This search looks for a volume per atom of 37.6 Å³, within 1.0 Å³, among 11 crystals that contain cadmium. Each candidate is calculated in turn, using SevenNet-l3i5 in SevenNet.

The mean atomic mass is already known for each candidate:

| candidate | structure | mean atomic mass (u) |
|---|---|---|
| Sc2CdTe4 | I-4 | 101.8 |
| Mn3ZnCd2Te6 | P312 | 101.7 |
| MgZn3Cd2O6 | R3 | 45.1 |
| CdCu2SnSe4 | I-42m | 84.3 |
| CdNiSb4 | P2_1/c | 109.7 |
| TiCd2SiO6 | P4/mmm | 39.7 |
| Cs2CdCl2F2 | I4/mmm | 69.6 |
| Cd4Te3Se | P-43m | 113.9 |
| HgCdTe2 | P3m1 | 142.1 |
| AlInCdO4 | R3m | 45.5 |
| Al2CdSnO6 | P-6m2 | 38.1 |

For crystals that contain cadmium, earlier results link the two properties. Those with a higher mean atomic mass mostly have a larger volume per atom. The next candidate is chosen on this basis.

First we calculate Cs2CdCl2F2. The volume per atom is 30.9 Å³. This is too low. So a crystal with a higher mean atomic mass is next: CdCu2SnSe4, with 84.3 u. It gives 25.4 Å³. The result for CdCu2SnSe4 does not follow the rule of thumb. So mean atomic mass does not explain everything. The search continues. Since the value is too low, the next candidate has a higher mean atomic mass: Cd4Te3Se, with 113.9 u. Result: 34.8 Å³. Below the target, so we move to a higher mean atomic mass. HgCdTe2 has 142.1 u and gives 36.8 Å³. This is the one that was looked for. The search stops after four runs.